## Selecting among crystals that contain vanadium by density

Among 13 crystals that contain vanadium, one with a density of 10.18 g/cm³ is wanted, to within 0.30 g/cm³. The density is obtained for each candidate in turn with PBE, using GPAW 26.7.0.

The search is guided by the mean atomic mass, known for all candidates and given below.

| candidate | structure | mean atomic mass (u) |
|---|---|---|
| TaVRu2 | P4/mmm | 108.51 |
| TiNbVN3 | C2/c | 38.96 |
| V6GeSn | Pm-3 | 62.12 |
| VFeO3 | R32 | 30.96 |
| VMnAlC | P3m1 | 36.22 |
| ZrVMnOs | F-43m | 96.83 |
| MgV2SiO8 | Amm2 | 23.52 |
| VAsO4 | Cmcm | 31.64 |
| VWC | Pmn2_1 | 82.26 |
| LaVO4 | I4_1/amd | 42.31 |
| VPd3 | Cu3Au type | 92.55 |
| V2MnCdO7 | C2 | 34.66 |
| VRu4Ge | P-6 | 87.98 |

For crystals that contain vanadium, previous results indicate that the mean atomic mass and the density tend to rise together, a higher mean atomic mass mostly accompanying a higher density. The next candidate is chosen with this in mind.

Beginning with V6GeSn, the result is 7.14 g/cm³. The value is too low. A crystal with a higher mean atomic mass is taken next, VPd3 (92.55 u), and gives 10.38 g/cm³. The search ends with VPd3, whose value of 10.38 g/cm³ meets the target of 10.18 g/cm³.